Using PBE in CP2K, we search for the biaxial strain in the (0001) plane that gives TiSiC2 (P6_3mc) a band gap of 0.76 eV, within 0.01 eV. The choice is limited to -2, -1, 0, +1 and +2 %, because runs were possible only at these settings.

Starting at 0 % gives a value of 1.02 eV. Too high so far, and with only one run the direction is not known. A second run at +1 % gives 1.03 eV. The value moved further from the target, so -1 %, on the opposite side, is tried next and gives 0.89 eV. A linear estimate from the last two runs puts the target at about -2.9 %, so the next run is at -2 %, the nearest setting available. It gives 0.76 eV. This is within the tolerance, so the search ended after four runs.

All of these runs are collected in the following table in the order they were carried out.

```
strain (%)  band gap (eV)
0                    1.02
1                    1.03
-1                   0.89
-2                   0.76
```